**Matching a minimum direct gap within crystals that contain aluminium**

The goal is to find, among 11 crystals that contain aluminium, one with a minimum direct gap of 2.065 eV ± 0.100 eV. Each candidate is calculated with PBE in SIESTA. Previous calculations provide the mean nearest-neighbour distance of every candidate, as listed below.

| candidate | mean nearest-neighbour distance (Å) |
|---|---|
| ScAl2InN4 (Pm) | 1.964 |
| Al3In2Sb5 (R3m) | 2.737 |
| Al3Ga4As4P3 (R3m) | 2.431 |
| TaNbAl2O8 (Cm) | 1.854 |
| Al2InAs2P (Imm2) | 2.458 |
| ScAlGaN3 (P3m1) | 2.131 |
| Sc3AlN4 (Cmmm) | 2.190 |
| Y3AlO6 (R3) | 2.057 |
| La2YAlO6 (P4/mmm) | 2.132 |
| AlP (R-3m) | 2.332 |
| Sc3AlN4 (R-3m) | 2.198 |

In earlier results for crystals that contain aluminium, the minimum direct gap is mostly smaller where the mean nearest-neighbour distance is larger. The search relies on this within these crystals.

We start with La2YAlO6. Its minimum direct gap comes out as 1.906 eV. That is too low, so a crystal with a smaller mean nearest-neighbour distance comes next: ScAlGaN3, with a mean nearest-neighbour distance of 2.131 Å. It gives 2.076 eV. It is the crystal that was looked for, found after two runs.